### Selecting films with (001) faces by ionisation energy

Among 11 films with (001) faces, the one sought has an ionisation energy of 7.158 eV, allowing 0.200 eV. Its ionisation energy is obtained candidate by candidate with HSE06@PBE in GPAW. Structural relaxation preceded these calculations and was done with r2SCAN.

Each candidate's band gap, taken from earlier calculations, is shown in the following table.

\begin{tabular}{lrrr}
\hline
candidate & crystal structure & film & band gap (eV) \\
\hline
MgC2(001) & I4/mmm & 16.9 Å & 3.21 \\
Cs3HF2(001) & Immm & 12.8 Å & 3.27 \\
InI(001) & Cmcm & 11.7 Å & 2.32 \\
HfO2(001) & P4\_2/mnm & 6.4 Å & 5.79 \\
TaInO4(001) & P2/c & 5.2 Å & 4.51 \\
NaCl(001) & rock salt & 14.0 Å & 6.40 \\
Ta2O5(001) & C2/c & 8.0 Å & 4.85 \\
Ge2SnO6(001) & C2/c & 10.6 Å & 2.90 \\
CsAg2I3(001) & – & 12 Å, Ag at the surface & 1.85 \\
NaMgF3(001) & Pnma & 8.0 Å & 8.04 \\
InAlN2(001) & – & 8 Å, In at the surface & 1.05 \\
\hline
\end{tabular}

The choice is guided by earlier results for films with (001) faces: those with a larger band gap mostly have a higher ionisation energy.

The search opens with MgC2(001), whose ionisation energy comes out as 7.592 eV. With the result too high, Ge2SnO6(001) is chosen for its smaller band gap of 2.90 eV. It returns 8.579 eV. The rule of thumb fails for Ge2SnO6(001), whose result moved away from the target. The search continues with this in mind, as band gap is not all that matters. Since the result exceeds the target, CsAg2I3(001) follows, its band gap being smaller at 1.85 eV. The result is 7.122 eV. This is the crystal the search was looking for, found after three runs.